# Finding the share of Cd replaced by Zn at which Cd4Te2SeS (Amm2) reached the transverse speed of sound we wanted

What we set out to find was the share of Cd replaced by Zn that brought the transverse speed of sound of Cd4Te2SeS (Amm2) to 1.90 km/s within 0.02 km/s, using SevenNet-l3i5 calculations in SevenNet. Only the settings 0, 25, 50, 75 and 100 % are admissible for the calculations.

At 25 %, the starting point, the calculation gave 1.67 km/s.

The value so far was too low. One point could not tell us the direction, so a second run at 0 % was needed, and it gave 1.55 km/s.

We drew a straight line through the last two points, which hit the target near 73 %. We ran at 75 %, the closest setting we had, and got 1.89 km/s.

So we had hit the target within the tolerance and stopped.

The runs we described are gathered here in the order in which we carried them out.

| share replaced (%) | transverse speed of sound (km/s) |
|---|---|
| 25 | 1.67 |
| 0 | 1.55 |
| 75 | 1.89 |